Pressure and the mean nearest-neighbour distance of LuYTa2O8 (P2)

The target was a mean nearest-neighbour distance of 1.9712 Å, within 0.0004 Å, for LuYTa2O8 (P2), to be reached by choosing the pressure. The calculations were done with MACE-MPA-0+D3(BJ) in MACE 0.3.16. The settings open to the runs were limited to 0, 1.5, 3 and 4.5 GPa.

At 0 GPa, the first result was 1.9793 Å.

The last value was too high. The next setting, 3 GPa, was taken from the side indicated by the fact that pressure usually brings the atoms closer together, and the run gave 1.9736 Å.

The straight line through the two latest points met the target at about 4.3 GPa. At 4.5 GPa, the nearest available setting, the result was 1.9710 Å.

This met the target within the tolerance. In all, three runs were made.

The table below lists all runs described above, in the order in which they were made.

| pressure (GPa) | mean nearest-neighbour distance (Å) |
|---|---|
| 0 | 1.9793 |
| 3 | 1.9736 |
| 4.5 | 1.9710 |